Pressure and the minimum direct gap of GeTe (R3m): locating a target value

The task is to find the pressure at which GeTe (R3m) has a minimum direct gap of 0.709 eV. A deviation of 0.020 eV is allowed. Each run is a calculation with r2SCAN, done in VASP. A calculation is possible at 0, 1, 2, 3 and 4 GPa, but at no other setting.

We start at 0 GPa. The result is 0.840 eV. Step 2. The value from the first run is too high. That run used an end setting, so all remaining settings lie on one side of it. We take 1 GPa next. The result is 0.717 eV. This value is close enough to the target of 0.709 eV. The search stops here.